# Search over share of Sr replaced by Ba for a prescribed lattice parameter c of SrO2 (Cmcm)

Objective: find the share of Sr replaced by Ba at which the lattice parameter c of SrO2 (Cmcm) reaches 4.930 Å within 0.005 Å. Each run is a HISS calculation in the unnamed plane-wave code. Runs are available only at the following settings: 0, 6.25, 12.5 and 25 %.

The initial calculation at 6.25 % yields 4.902 Å. This is below the target. One run does not show in which direction to move, so a second run is made at 25 %. It gives 4.969 Å.

From a linear estimate the target lies at about 14.1 %. At 12.5 %, the nearest available setting, the value is 4.927 Å. This value lies within the tolerance around the target of 4.930 Å, so the search stops here.